# Strain along [100] under uniaxial stress as a means of adjusting the volume per atom of Zn2Al3InO8 (Cm)

The question was at which strain along [100] under uniaxial stress the volume per atom of Zn2Al3InO8 (Cm) comes to 10.35 Å³, within 0.01 Å³. We answered it with PBEsol+D3(BJ) calculations in SIESTA. The calculations are limited to -1, 0, +1 and +2 %.

The starting point was +1 %, which gave 10.44 Å³. So far the result is too high. It is known that stretching a crystal usually gives it more volume. The search therefore moves to 0 %. There the value is 10.40 Å³.

From the last two runs, a linear estimate puts the target at about -1.3 %. The run at the nearest setting, -1 %, yielded 10.35 Å³. This meets the tolerance. In total, the search required three runs.